Among 8 crystals that contain cadmium, I looked for one with an effective hole mass of 0.789 mₑ (within 0.030 mₑ), calculating candidates one by one with r2SCAN+rVV10 in VASP. Before these calculations, the structures were relaxed with a different method, r2SCAN.

The band gap of each candidate is known from earlier calculations and is listed below.

```json
[
  {"candidate": "Mg2ZnCd5O8 (Cm)", "band gap (eV)": 0.85},
  {"candidate": "InCdBr3 (Pnma)", "band gap (eV)": 2.43},
  {"candidate": "GaInCdTe4 (P222)", "band gap (eV)": 0.97},
  {"candidate": "CdZnS2 (Ima2)", "band gap (eV)": 1.85},
  {"candidate": "Cd2Sn2AsP3 (C2)", "band gap (eV)": 0.54},
  {"candidate": "Cd2GeSnAsP3 (P1)", "band gap (eV)": 0.73},
  {"candidate": "ZnCd2HgS4 (P3m1)", "band gap (eV)": 1.01},
  {"candidate": "ZnGa4CdSe8 (C2)", "band gap (eV)": 1.89}
]
```

As a guide, earlier results for crystals that contain cadmium suggest that a larger band gap usually goes with a larger effective hole mass, and candidates are chosen on that basis.

Starting with Cd2Sn2AsP3, the result is 0.119 mₑ.

Too low, so ZnCd2HgS4 was next, as its band gap of 1.01 eV is larger. The result was 0.337 mₑ.

A linear estimate from the last two points places the target near a band gap of 1.98 eV. The closest remaining candidate is ZnGa4CdSe8, at 1.89 eV, which yielded 0.374 mₑ.

That is too low, so the next candidate should have a larger band gap: InCdBr3, at 2.43 eV. It gave 2.508 mₑ.

After four runs, the search has not found a suitable crystal. The results and the guiding rule place the wanted band gap between 1.89 eV and 2.43 eV, yet no candidate left to try lies in that interval. The nearest value came from ZnGa4CdSe8, with 0.374 mₑ.